Candidate search for a specified band gap among crystals that contain tellurium

Among 10 crystals that contain tellurium, a crystal with a band gap of 0.8 eV, within 0.1 eV, was sought. Candidates were calculated one after another using HSE06@PBE in GPAW. The crystal structures had been relaxed with PBEsol before these calculations. The table below gives the known mean atomic mass of each candidate.

```
candidate,structure,mean atomic mass (u)
Pb2TeO5,C2/c,78
Zn3Te2Se,C222,88
Mg5Te4Se,I-4,71
AlInCdTe4,I-4,109
Cd3Te2S,Imm2,104
Zn4Cd8Te4Se3S5,P1,86
Cs2TeBr3Cl3,Fmm2,82
Cd4Sn2Te3Se3,P3m1,109
CdTe,P3_121,120
Cd2TeSe,Pmc2_1,108
```

Candidates were picked using a trend seen in earlier results for crystals that contain tellurium, where those with a higher mean atomic mass mostly showed a smaller band gap.

1. The first calculation, for Mg5Te4Se, gave 3.2 eV.
2. The result was above the target, so the next candidate had a higher mean atomic mass. This was CdTe (120 u), which gave 0.8 eV.

Its result lay close enough to the target of 0.8 eV, so this was the crystal that was looked for.